Problem: find the thickness of a film with (100) faces for which the surface energy of Zr2N (rutile) equals 2.63 J/m² within a tolerance of 0.01 J/m². Calculations use PBEsol in VASP. Consider only 5.4, 8.1, 10.7 and 13.4 Å, since runs at any other setting are not possible here.

The run at 10.7 Å returns 2.61 J/m². The first value lies below the target. A second run at 5.4 Å is needed to find the direction, and it yields 2.48 J/m². The previous change went the wrong way. Going to the other side, at 13.4 Å, gives 2.63 J/m². Since this agrees with the target 2.63 J/m² within the tolerance, the search stops here.